Progress on finding the biaxial strain in the (001) plane that gives ZrNiSi2 (Pmn2_1) the wanted density

Using PBEsol in VASP 6.6.1, we searched for the biaxial strain in the (001) plane that brings the density of ZrNiSi2 (Pmn2_1) to 6.141 g/cm³, with a tolerance of 0.006 g/cm³. Only the settings -1, -0.5, 0, +0.5 and +1 % were available for runs, and no values between them have been computed.

We began at 0 % and obtained 6.086 g/cm³. Since stretching a crystal usually lowers its density, and the value found so far was too low, the search shifted to -1 %, where the result was 6.153 g/cm³.

The results at -1 % and 0 % lie on either side of the target, so we continued at -0.5 %, between them, obtaining 6.121 g/cm³. The search ended without a setting that meets the tolerance. The target of 6.141 g/cm³ lies between the results for the neighbouring settings -1 % and -0.5 %, but neither comes close enough, and the nearer of the two is -1 % with 6.153 g/cm³. A straight line between the two results reaches the target at about -0.81 %.